The pressure at which the lattice parameter a of Al4As3N (Amm2) reaches 3.74 Å, within 0.01 Å, was determined by calculations with PBEsol in VASP 6.6.1. The answer has to be looked for among 0, 2, 4, 6 and 8 GPa, since runs are possible at these settings only.

First, a run at 0 GPa was made, giving 3.77 Å.

It is known that pressure usually shortens the lattice parameters. With the current value too high, the search was therefore moved to 2 GPa, where 3.74 Å was found. The tolerance is met by this value, so the search was concluded.